For BeSe (zinc blende), we seek the pressure at which the density equals 4.52 g/cm³ within 0.04 g/cm³, using GFN1-xTB calculations in tblite 0.8.0. For reference, the available settings are 0, 5, 10 and 20 GPa, and no others.

At 0 GPa, the first calculation yields 4.29 g/cm³. It is known that pressure raises the density. With the current value too low, the next setting to try is 5 GPa, which yields 4.52 g/cm³. That is close enough to the target of 4.52 g/cm³, and the search stops here.